We searched 8 sheets that contain indium for a crystal whose ionisation energy equals 5.47 eV to within 0.08 eV, calculating one candidate at a time with PBEsol+D3 in GPAW 26.7.0. All crystal structures had been relaxed with PBE+D3(BJ) before these calculations. The table below gives the band gap for each candidate, as obtained in previous calculations.

| candidate | form | band gap (eV) |
|---|---|---|
| InBiSe3 | 2 layers | 0.50 |
| In2PBr | single layer | 0.25 |
| InTe | 2 layers | 0.95 |
| In2SeS | 2 layers | 1.07 |
| InBr3 | 2 layers | 2.63 |
| InClO | single layer | 2.63 |
| InSe | single layer | 1.69 |
| GaInSe2 | 4 layers | 0.61 |

Earlier results for sheets that contain indium showed that those with a larger band gap mostly had a higher ionisation energy. This guided the choice of candidates.

1. For In2SeS, the first crystal calculated, the result was 5.98 eV.
2. Since the value exceeded the target, the next candidate had a smaller band gap. This was GaInSe2 (0.61 eV), which gave 5.46 eV.

This value agreed with the target of 5.47 eV within the tolerance, and the crystal was taken as the one sought.